Our question concerns WMoS4 (single layer): what biaxial strain in its plane brings its band gap to 2.27 eV, give or take 0.01 eV? To find out, we run HSE06@PBE calculations in GPAW. The crystal structures used here had been relaxed beforehand with PBE. For this task, the runs have been set up at -0.5, 0, +0.5 and +1 % and at no other settings.

Our first run is at +0.5 %, and it comes out at 2.21 eV.

This is too low, and from a single run we cannot tell which way to go, so we make a second run at 0 %. It gives 2.27 eV. This lies within the tolerance of the target, so the search ends here.